Among 11 films with (101) faces, we want one whose minimum direct gap comes to 0.9 eV, within 0.2 eV. The calculations use r2SCAN in the unnamed plane-wave code, one candidate at a time.

The table below lists the mean nearest-neighbour distance for each candidate, taken from earlier calculations.

| candidate | crystal structure | film | mean nearest-neighbour distance (Å) |
|---|---|---|---|
| LiCuS(101) | P4_2/mmc | 6.4 Å | 2.324 |
| BeO(101) | P4_2/mnm | 9.3 Å | 1.561 |
| BiVO4(101) | I4_1/a | 14.0 Å | 1.798 |
| SiO2(101) | P4_12_12 | 12.3 Å | 1.614 |
| CaWO4(101) | I4_1/a | 9.5 Å | 1.875 |
| TiO2(101) | I4_1/amd | 14.0 Å | 1.873 |
| CaMoO4(101) | I4_1/a | 9.5 Å | 1.864 |
| HfGeO4(101) | I4_1/a | 4.4 Å | 1.791 |
| HfO2(101) | P4_2/nmc | 5.8 Å | 2.078 |
| LaNbO4(101) | I4_1/a | 4.9 Å | 1.918 |
| Mg4SiGe(101) | P4/mmm | 7.2 Å | 2.709 |

Earlier results for films with (101) faces show that those with a larger mean nearest-neighbour distance mostly have a smaller minimum direct gap. We use this to guide our choice.

We start with HfGeO4(101). Its minimum direct gap comes out as 4.2 eV. To bring the value down, we go to a crystal with a larger mean nearest-neighbour distance: HfO2(101), at 2.078 Å. This gives 5.1 eV. Here the rule of thumb fails, since HfO2(101) gives a value further from the target. The mean nearest-neighbour distance is not all that matters, so we keep searching. We are above the target, which points to a larger mean nearest-neighbour distance. The next candidate is Mg4SiGe(101), with a mean nearest-neighbour distance of 2.709 Å, and it gives 1.0 eV. We have found our crystal, so the search is finished.